This section determines the share of O replaced by S required for Li2CO3 (C2/c) to reach a band gap of 2.08 eV within 0.09 eV. All runs were performed in Quantum ESPRESSO 7.5 at the r2SCAN level. The geometries were taken from an earlier relaxation with PBEsol. Only the settings 0, 16.7, 66.7, 83.3 and 100 % can be used for the runs.

At 16.7 %, the first calculation yielded 4.19 eV.

Being above the target, this value calls for a second run to show which way to go. At 66.7 %, 2.25 eV was obtained.

The change was in the right direction but insufficient, and 83.3 % was therefore tried next, yielding 2.03 eV.

The required value of 2.08 eV is reproduced within the tolerance. No further settings were tried.